Finding the share of I replaced by H at which NaI (rock salt) has the desired density

At what share of I replaced by H does the density of NaI (rock salt) reach 2.62 g/cm³, within 0.10 g/cm³? This is determined by calculations with PBEsol in Quantum ESPRESSO. Calculations are possible at 0, 25, 50, 75 and 100 % and at no other settings.

The search begins at 75 %, with a result of 2.07 g/cm³.

This is too low. One run does not show which direction to take, so a second run is made at 100 %. It gives 1.45 g/cm³.

A linear estimate through the two latest runs gives about 53 %. The run at the nearest setting, 50 %, yields 2.67 g/cm³.

This agrees with the target of 2.62 g/cm³ within the tolerance. The search stops.